## Searching crystals that contain sulfur for a given minimum direct gap

Which of 13 crystals that contain sulfur has a minimum direct gap of 0.701 eV, within 0.100 eV? To answer this, the candidates are calculated one at a time with LDA in GPAW 26.7.0.

For each candidate, the known mean atomic mass is listed below.

| candidate | structure | mean atomic mass (u) |
|---|---|---|
| MgS | P6_3mc | 28.18 |
| Mg2HgSeS2 | P3m1 | 65.38 |
| Mg2CdS3 | I-4m2 | 42.87 |
| CeSO | half-Heusler | 62.73 |
| LiAlS2 | R-3m | 24.51 |
| HfS2 | P4_2/nmc | 80.87 |
| AlCdS2Cl | P2/m | 47.79 |
| LuCuS2 | P3m1 | 75.66 |
| GaInSeS | P3m1 | 73.89 |
| MgCdSeS | R3m | 61.94 |
| Zn2Al2S5 | P-3m1 | 38.34 |
| Ca2Zn2SeS3 | P3m1 | 48.26 |
| TaCu3S4 | P-43m | 62.48 |

Earlier work on crystals that contain sulfur gives a rule. A higher mean atomic mass mostly means a smaller minimum direct gap. The search follows this rule. First, CeSO is calculated. The result is 1.257 eV. This is too high. So the next candidate should have a higher mean atomic mass. It is GaInSeS, with a mean atomic mass of 73.89 u. It gives 0.487 eV. This is too low. So the next candidate should have a lower mean atomic mass. It is Mg2HgSeS2, with a mean atomic mass of 65.38 u. It gives 0.657 eV. The value is close enough to 0.701 eV. This crystal is therefore the answer.